Strain along [100] under uniaxial stress as a control parameter for the mean nearest-neighbour distance of Al2Ga3As5 (I-4m2)

The aim here is to find the strain along [100] under uniaxial stress at which the mean nearest-neighbour distance of Al2Ga3As5 (I-4m2) equals 2.4614 Å to within 0.0003 Å. The calculations use GFN1-xTB as implemented in tblite. Calculations are available only at -1.5, 0, +1.5 and +3 %.

The search starts at 0 %, where the result is 2.4572 Å.

It is known that stretching a crystal usually moves its atoms apart. Given a result that is too low, the search continued with +1.5 %, which gave 2.4605 Å.

The direction was right, but the step fell short, so the search proceeds to +3 %. The result is 2.4613 Å.

The result is close enough to 2.4614 Å to lie within the tolerance, so the search stops here.